## Matching a target band gap within crystals of space group P-42m

To find a band gap of 2.325 eV within 0.100 eV among 8 crystals of space group P-42m, candidates are calculated one at a time with r2SCAN in VASP 6.6.1. Prior to these calculations, the structures were relaxed with PBE. The mean atomic mass of each candidate is already known:

```
candidate    mean atomic mass (u)
Zr2HfTiO8                    44.7
InTl2SbS4                    96.7
Zr2HfTiSe8                   86.7
Zr2HfTiS8                    55.4
MgZn6CdS8                    49.1
BaNaGaIn2P4                  64.8
Cd3Cu3P4                     65.2
B4BiSbAs2                    65.5
```

Previous results for crystals of space group P-42m link a higher mean atomic mass mostly to a smaller band gap, and the choice is based on this.

The first candidate, BaNaGaIn2P4, gives 0.000 eV. Since the result is too low, we turn to a lower mean atomic mass and take Zr2HfTiO8 (44.7 u). It gives 3.809 eV. From the last two results, a straight line suggests a mean atomic mass of about 52.5 u. Zr2HfTiS8, with 55.4 u, is nearest among the rest and gives 0.867 eV. The straight line through the last two results reaches the target near a mean atomic mass of 50.1 u. The nearest candidate left is MgZn6CdS8 (49.1 u), with 2.484 eV. After four runs, the search (target: 2.325 eV) ended without a match. The results and the guiding rule point to a mean atomic mass between 49.1 u and 55.4 u, yet no remaining candidate lies in that interval. The closest result was 2.484 eV, for MgZn6CdS8.